The question here is which strain along [010] under uniaxial stress brings the density of FeCo9 (Amm2) to 8.953 g/cm³ within 0.005 g/cm³, and we address it with PBE in the unnamed code. Runs were possible at -3, -2, -1 and 0 % and at no other settings, which limits the question to these points.

Starting at 0 %, the calculation returns 8.888 g/cm³. The value so far was too low. Because stretching a crystal usually lowers its density, the next run used -2 %, which gave 8.954 g/cm³. The result falls within the tolerance, which ends the search after two runs.